The exercise asked which of 9 films with (010) faces had an ionisation energy of 6.37 eV, within 0.20 eV. The ionisation energy was calculated with HSEsol in VASP, one candidate at a time. All crystal structures had been relaxed beforehand with HSE06.

Before the search, we gathered the band gap of each candidate from earlier calculations:

```
candidate       crystal structure    film  band gap (eV)
Mg6Se5S(010)                 C2/m   5.7 Å           0.97
NbAlO4(010)              P2_12_12   7.4 Å           3.85
CaAl2O4(010)               P2_1/m   5.7 Å           5.23
Al4Sb2AsP(010)                 Cm  10.4 Å           1.22
Ga2O3(010)                   Pbcn  10.0 Å           2.64
InAlN2(010)                Pna2_1  13.3 Å           2.47
Al4GaAsP4(010)                 Cm   5.8 Å           1.04
KTlO(010)                    C2/m   5.4 Å           1.50
Sr2MgSb2(010)              Cmc2_1   8.8 Å           1.33
```

Among films with (010) faces, earlier results showed that the ionisation energy was mostly higher where the band gap was larger. The search followed this trend.

Starting with Sr2MgSb2(010), we found an ionisation energy of 3.39 eV. The value lay below the target, so the search moved to a larger band gap. For CaAl2O4(010), with 5.23 eV, the calculation gave 6.43 eV. The result was within the tolerance of the target, which identified this crystal as the one sought.